## Finding the strain along [1-100] under uniaxial stress that gives SnSe2 (CdI2 type) a chosen volume per atom

The question: at which strain along [1-100] under uniaxial stress does the volume per atom of SnSe2 (CdI2 type) reach 26.97 Å³, within 0.01 Å³? Calculations with rev-vdW-DF2 in CP2K answer it. Only the settings -2, -1, 0, +1 and +2 % are open to us.

The search starts at 0 %, which gives 26.90 Å³. So far the value is too low. We know that stretching a crystal usually gives it more volume. The search therefore moves to +1 %. The result is 26.97 Å³. The result is close enough to 26.97 Å³. The search is complete after two runs.